GaN (zinc blende): reaching a target mean nearest-neighbour distance by varying the strain along [110] under uniaxial stress

For GaN (zinc blende), the task is to find the strain along [110] under uniaxial stress at which the mean nearest-neighbour distance comes to 1.9426 Å, give or take 0.0005 Å. The runs were done with r2SCAN in VASP 6.6.1. One thing to be aware of is that the setting cannot be varied freely. Runs are possible at -1.6, -0.8, 0, +0.8 and +1.6 % and at no other values.

The first run, at 0 %, gives 1.9513 Å. The current result is too high, and stretching a crystal usually moves its atoms apart. Putting those two together, the next setting to try was -0.8 %. It gave 1.9468 Å. From the last two runs, a linear estimate gives about -1.55 %. Taking the nearest available setting, -1.6 %, the result is 1.9424 Å. That is close enough to 1.9426 Å, so no further runs were needed.